At what biaxial strain in the (001) plane does the in-plane stress of NbCr2Si6 (C222) reach 3.2 GPa within 0.8 GPa? Runs with PBE in VASP settle this. Calculations are available only at -2, -1, +1 and +2 %, so the answer must be chosen from these settings.

A first calculation at -1 % yields -4.1 GPa. Because more stretching needs more tensile stress, a value that is too low calls for a move to +1 %. That setting gives 3.7 GPa. The result is within the tolerance, which ends the search after two runs. Interpolation between the runs puts the exact value of 3.2 GPa at about +0.87 %.